### Finding the thickness of a film with (001) faces that gives SiO2 (P4_12_12) a target band gap

The target here is a band gap of 5.351 eV for SiO2 (P4_12_12), accepted within 0.007 eV. Runs at different values of the thickness of a film with (001) faces are calculated with HSEsol in VASP until one meets it. The crystal structures used here were relaxed beforehand with PBE. Calculations are possible at 7.1, 8.9, 10.7 and 12.4 Å. Settings in between these values are not covered.

The starting point is 8.9 Å, and the result there is 5.290 eV. That is lower than needed. To find out which way to go, a second run is made at 7.1 Å, with the result 5.234 eV. Since the value moved further from the target, the direction is reversed and the next run is at 12.4 Å. The result is 5.376 eV. Since the results at 8.9 Å and 12.4 Å lie on either side of the target, the next run is placed between them, at 10.7 Å. It gives 5.353 eV. That is close enough to the target of 5.351 eV, and the search stops after four runs.